**Identifying a crystal with a specified effective electron mass among crystals of three elements**

We looked for an effective electron mass of 3.5 mₑ, within 0.1 mₑ, among 12 crystals of three elements. One candidate at a time was calculated with PBEsol in CP2K. Previous calculations give the band gap of all candidates. They are summarised in the table that follows.

```
candidate	band gap (eV)
Ca2I3Br (C2/m)	3.30
Sc3AlO6 (Cm)	3.67
TiGeO4 (C2)	3.85
GeSnO4 (P2_1/c)	0.47
Al8As5P3 (R3m)	1.22
KHgSe (C2/m)	0.61
YTaO4 (P2_1/c)	2.79
CeSnO4 (P4/mmm)	0.33
HfGeN2 (R3m)	0.44
NbVO5 (Pmn2_1)	1.63
AlIn3O6 (R3)	1.50
TiSiO4 (F-43m)	4.05
```

The search is guided by a trend seen in earlier results for crystals of three elements. In these, a larger band gap is mostly accompanied by a larger effective electron mass. For the first candidate, HfGeN2, the effective electron mass came out as 0.5 mₑ. The last result fell short of the target. We therefore moved to a larger band gap and calculated TiSiO4 (4.05 eV), obtaining 3.5 mₑ. It is therefore the crystal that was looked for. The search required two runs.